Candidates come from a set of 12 crystals that contain aluminium, and LDA calculations in Quantum ESPRESSO 7.5 give the effective electron mass of each in turn until one reaches 0.795 mₑ, within 0.020 mₑ. All calculations use structures relaxed beforehand with PBEsol. The table below collects the minimum direct gap of the candidates from earlier calculations.

```
candidate  structure  minimum direct gap (eV)
Al2GeSnO6         R3                      1.9
ScAlO3           R32                      4.4
BaZrAl2O6     P2_1/m                      2.6
LaScAl2O6      P-3m1                      3.9
AlGaIn2O6      P-6m2                      2.1
LaAlO3          R-3c                      4.0
LiAlO2      P4_12_12                      4.6
YSc2Al3N6       C2/m                      1.7
Al2SbAs        F-43m                      0.4
AlBN2         Pmc2_1                      4.6
Sc5AlN6           Cm                      1.5
AlAgO2      P6_3/mmc                      2.7
```

Among crystals that contain aluminium, a larger minimum direct gap mostly goes with a larger effective electron mass, according to earlier results. The search uses this to choose among the candidates.

We start with Al2SbAs, which gives 0.080 mₑ. Since the value is too low, the next choice is AlAgO2, with a larger minimum direct gap of 2.7 eV. The calculation returns 0.516 mₑ. This is too low, so the next candidate has a larger minimum direct gap: LaAlO3, at 4.0 eV. It gives 0.783 mₑ. This crystal matches the target of 0.795 mₑ, so no further candidate is needed.